For TaVMoO8 (Cm), the question is which strain along [001] under uniaxial stress gives an effective electron mass of 1.301 mₑ, to within 0.007 mₑ. It is answered with r2SCAN+rVV10 calculations in the unnamed plane-wave code. Before the calculations, the structures were relaxed using r2SCAN. Calculations are restricted to -2, -1, 0, +1 and +2 %, with no values in between.

Starting at 0 % gives 1.243 mₑ. This lies below the target, and one point gives no direction. A second run at +2 % returns 1.300 mₑ. The result is close enough to the target, and no further runs are needed.